This section follows a search for the share of Si replaced by Ge that brings the density of Mg2Si (antifluorite) to 2.85 g/cm³, with a tolerance of 0.06 g/cm³, based on PBEsol runs in VASP. Runs are available at 0, 25, 50, 75 and 100 % and at no other settings, which means the setting in question can only be one of these.

Starting at 100 %, the calculation gives 3.13 g/cm³. The first run sat at one end of the available settings, and its value came out too high. That left settings on one side only, so the search moved to 50 %, which gave 2.58 g/cm³.

A straight line through the last two runs reaches the target at about 75 %, so the nearest available setting, 75 %, is taken next and gives 2.86 g/cm³. This satisfies the tolerance, and the search is complete.